### Finding a target formation energy among crystals of space group Imm2 that contain sulfur

Which of these 10 crystals of space group Imm2 that contain sulfur reaches a formation energy of -0.174 eV/atom within 0.020 eV/atom? Running them in turn with PBEsol in VASP.

Below is the volume per atom for every candidate, taken from earlier calculations.

| candidate | volume per atom (Å³) |
|---|---|
| Be2HgSeS2 | 18.028 |
| Be4PbSe4S | 19.475 |
| MgPb2SeS2 | 24.083 |
| Cd5TeSeS3 | 27.196 |
| Hg7SeS6 | 25.994 |
| Mg5SeS4 | 23.206 |
| ZnHg2SeS2 | 24.320 |
| ZnCd2S3 | 22.793 |
| Cd3Pb2SeS4 | 29.034 |
| Hg5Te2Se2S | 30.435 |

Earlier results on crystals of space group Imm2 that contain sulfur: volume per atom and formation energy mostly rise together. A larger volume per atom usually means a higher formation energy. This guides which candidate to try.

Started with ZnHg2SeS2. Got -0.363 eV/atom. This is below the target, so a crystal with a larger volume per atom is next: Hg7SeS6, with 25.994 Å³. It gives -0.177 eV/atom. The crystal we looked for is found. The search ends.